Locating a chosen shear modulus among crystals that contain oxygen

Among 11 crystals that contain oxygen, we look for one whose shear modulus comes to 99.70 GPa, allowing 4.00 GPa. The shear modulus is obtained with LAK in VASP, candidate by candidate. Each candidate has a volume per atom known from earlier calculations. These values appear in the following table.

```
candidate         structure  volume per atom (Å³)
SrSnO3     cubic perovskite                 13.58
YNbO4                  Cmmm                 13.54
PbZrO3     cubic perovskite                 14.74
HfO2               fluorite                 10.87
BaSnO3     cubic perovskite                 14.46
SnPbO3     cubic perovskite                 13.77
KNbO3                   R3m                 13.38
SrTiO3     cubic perovskite                 12.26
HfSi2GeO8              Immm                  9.48
WO3               ReO3 type                 13.89
TiSiO4                F-43m                 20.70
```

Within crystals that contain oxygen, earlier results show the shear modulus mostly falling as the volume per atom rises, so that a larger volume per atom points to a lower shear modulus. This guides the selection.

We begin with WO3, which gives 133.49 GPa. Being too high, the value points to a larger volume per atom. Accordingly, PbZrO3 (14.74 Å³) is calculated next, giving 83.88 GPa. Drawing a straight line through the last two points, one expects the target at a volume per atom of roughly 14.47 Å³. The nearest remaining crystal is BaSnO3, with 14.46 Å³, which yields 101.84 GPa. With this result inside the tolerance, the search among the crystals stops here.